The aim is to find the isotropic strain at which the pressure of Mg2Sn (Fm-3m) reaches 0.9 GPa, to within 0.3 GPa. This is determined from calculations with LDA in the unnamed plane-wave code. Calculations are available only at -3, -2.5, -2, -1.5, -1, -0.5, +0.5, +1, +1.5, +2, +2.5 and +3 %.

The initial calculation, at -1.5 %, returns 2.3 GPa. At this stage the result is too high. It is known that compressing the lattice raises the pressure, so the search moved to +0.5 %, which gave -0.7 GPa. A linear estimate from the last two runs puts the target at roughly -0.57 %. The closest setting available is -0.5 %, and it gives 0.7 GPa. That is close enough to the target of 0.9 GPa, and the search stops after three runs.